Finding the biaxial strain in the (111) plane that gives Ag (fcc) a target volume per atom

For Ag (fcc), we look for the biaxial strain in the (111) plane at which the volume per atom comes to 17.286 Å³ within 0.030 Å³. All runs use EAM and are done in LAMMPS. Runs can be done at -1.5, -0.75, 0, +0.75 and +1.5 %, but not at any setting in between or beyond.

We start at 0 % and get 17.105 Å³. The value we have is too low, and we know that stretching a crystal usually gives it more volume. That points us to +0.75 %. This run gives 17.266 Å³. That falls close enough to 17.286 Å³, and the search is done.